### Which pressure gives GaN (wurtzite) the wanted density

The question is at which pressure the density of GaN (wurtzite) reaches 6.15 g/cm³, within 0.01 g/cm³. I answered it with SevenNet-0 calculations in SevenNet 0.13.0. The setup allows runs at 0, 2.5, 5, 7.5 and 10 GPa and at no other settings.

Starting at 0 GPa gives 5.92 g/cm³.
The value so far is too low. Since pressure raises the density, the next run was 2.5 GPa, which gave 6.00 g/cm³.
The linear estimate from the last two runs is about 7.2 GPa. The closest setting available is 7.5 GPa, giving 6.15 g/cm³.
This meets the target of 6.15 g/cm³ within the tolerance, and the search stops after three runs.